We look for the biaxial strain in the (001) plane at which Si3Ge3N8 (Imm2) has a mean nearest-neighbour distance of 1.849 Å. A difference of 0.001 Å is allowed. The runs use PET-OMAD-S in UPET 0.3.1. The available settings are -2, -1, 0, +1 and +2 %. Runs at any other setting are not possible.

We begin with 0 % and obtain 1.855 Å. The last run gives a value that is too high. The next setting follows from the fact that stretching a crystal usually moves its atoms apart. It is -2 %, and it gives 1.840 Å.

By a straight line through the last two runs, the target lies near -0.8 %. The nearest setting is -1 %. It yields 1.849 Å. The result at -1 %, 1.849 Å, lies within the tolerance. We stop after three runs.